Using r2SCAN+rVV10 in VASP, the density of states near the Fermi level of Fe2TeSe (P4mm) is calculated at several values of the biaxial strain in the (001) plane until it comes to 0.581 states/eV per atom, within 0.006 states/eV per atom. All structures used here come from an earlier relaxation with rev-vdW-DF2. Only the following settings can be run: -3.6, -2.4, -1.2 and 0 %.

Starting at −2.4 %, the value comes out as 0.569 states/eV per atom. Too low. One run alone does not tell which way to move, so a second run follows at −3.6 %, giving 0.534 states/eV per atom. The last step went the wrong way, so the next run is at −1.2 %, on the other side. It gives 0.601 states/eV per atom. No available setting meets the tolerance. The target 0.581 states/eV per atom falls between the results of the neighbouring settings −2.4 % and −1.2 %. Of these, −2.4 % comes closest, at 0.569 states/eV per atom. Drawing a straight line between the two results, the target would be reached at about −1.9 %.